Calculations with PBEsol in VASP 6.6.1 were used to find the biaxial strain in the (100) plane that brought the effective hole mass of TeO2 (P4_12_12) to 1.54 mₑ, within 0.02 mₑ. The runs were limited to -3, -1.5, 0 and +3 %. No other settings were possible.

The series began at 0 %, with a result of 1.72 mₑ. Too high. With only one point the direction was not known, so a second run followed at −1.5 %, giving 1.59 mₑ. Right direction, too short a step. Continued to −3 %: 1.55 mₑ. The result lay within the tolerance, so the search stopped there.